We searched 11 crystals that contain lead for one with a Debye temperature of 341 K, within 6 K, calculating the Debye temperature of each candidate in turn with PBEsol in VASP. The table below gives the mean nearest-neighbour distance for each candidate, taken from calculations made earlier.

| candidate | structure | mean nearest-neighbour distance (Å) |
|---|---|---|
| Sr3PbF8 | Pm-3m | 2.505 |
| Ca3La3CdPb | R-3m | 3.477 |
| CaTi2PbO6 | Pmm2 | 1.965 |
| BaZr2PbO6 | Amm2 | 2.165 |
| LaAgPb2 | P4/nmm | 3.131 |
| SnPb2SeS2 | P-3m1 | 2.936 |
| Mg8GePb3 | Pm-3m | 2.857 |
| Ba3PbSe4 | Pm-3m | 3.225 |
| MgPbS2 | Pmmn | 2.657 |
| Pb2TeSe | P4/mmm | 3.142 |
| RhPb | P6/mmm | 2.771 |

Earlier results for crystals that contain lead showed that those with a larger mean nearest-neighbour distance mostly had a lower Debye temperature, and this guided the choice of candidates.

The search began with Mg8GePb3. Its Debye temperature was calculated as 263 K.

The result was below the target, and we moved to a smaller mean nearest-neighbour distance with Sr3PbF8 (2.505 Å), which gave 321 K.

With the result too low, we chose BaZr2PbO6, whose mean nearest-neighbour distance of 2.165 Å was smaller. Its calculation gave 432 K.

After three runs, the search was stopped. The results and the search rule placed the mean nearest-neighbour distance of the wanted crystal between 2.165 Å and 2.505 Å, and no remaining candidate had a value there. Of the crystals computed, Sr3PbF8 came closest, with 321 K against the target of 341 K.